# Finding the biaxial strain in the (001) plane that gives AlGaIn2N4 (Pc) the wanted minimum direct gap

The goal is a minimum direct gap of 1.766 eV for AlGaIn2N4 (Pc), within 0.010 eV. We change the biaxial strain in the (001) plane and calculate the minimum direct gap with mBJ, using VASP. The structures used here come from an earlier relaxation with PBEsol, which is another method. You can run the calculation at -1.6, -0.8, 0, +0.8 and +1.6 %, but at no other setting.

The search starts at 0 %, with a result of 1.936 eV. The result is above the target. To find the direction, we run at +1.6 %. This gives 1.767 eV. This is close enough to 1.766 eV. We stop after two runs.